The task is to find the biaxial strain in the (001) plane at which SiGe (Pmma) has a volume per atom of 22.03 Å³. A deviation of 0.03 Å³ is allowed. Each run is a calculation with PBE, done in GPAW. The runs can be done at -1, -0.5, 0, +0.5 and +1 %. No other settings are possible.

At 0 %, the first calculation gives 22.09 Å³. We have a value that is too high. It is known that stretching a crystal usually gives it more volume. This points to -0.5 % as the next setting. That run gives 21.95 Å³. Compare the neighbouring settings -0.5 % and 0 %. One result lies above 22.03 Å³ and one below. Neither is within the tolerance, so no setting fits. The nearer result belongs to 0 %: 22.09 Å³. A straight line between them meets the target at about -0.21 %.